## A target band gap among crystals that contain aluminium

Among 13 crystals that contain aluminium, the aim is one with a band gap of 1.612 eV, give or take 0.200 eV. The band gap is calculated with PW91 in FLEUR MaX-R8.1 for one candidate after another. The structures themselves come from an earlier relaxation with PBE. The mean atomic mass of every candidate is already known and is listed below.

| candidate | structure | mean atomic mass (u) |
|---|---|---|
| La2ScAlO6 | R-3 | 45 |
| GdYAl2O6 | R32 | 40 |
| Sc2AlGa | Cmmm | 47 |
| Al2GaP2N | I-4m2 | 33 |
| AlGa3Bi2P2 | Amm2 | 90 |
| V4AlC3 | P6_3/mmc | 33 |
| GaAlAs2 | P-4m2 | 62 |
| GaAlSb2 | P-4m2 | 85 |
| TaAlO4 | P-4m2 | 45 |
| Al3Cu3Ir2 | P-6m2 | 82 |
| ScAl2GaN4 | Cm | 28 |
| Sc2Al3In3N8 | Cmm2 | 39 |
| ScAl3O6 | R3 | 22 |

Guided by earlier results for crystals that contain aluminium, the search relies on the finding that those with a higher mean atomic mass mostly show a smaller band gap. The first candidate is GaAlSb2, and its band gap comes out as 0.307 eV. To bring the value up, a crystal with a lower mean atomic mass is chosen: GaAlAs2, at 62 u. It gives 0.812 eV. A linear estimate aims at a mean atomic mass of about 26 u, and ScAl2GaN4, at 28 u, is the nearest candidate remaining. It gives 2.924 eV. Going by a straight line through the last two results, the target should sit at a mean atomic mass of about 49 u. Next comes Sc2AlGa (47 u), giving 0.000 eV. By a linear estimate from the last two results, the target lies near a mean atomic mass of 37 u. The closest remaining candidate is Sc2Al3In3N8, at 39 u, which yields 1.561 eV. That matches the target of 1.612 eV, so this crystal is the one sought.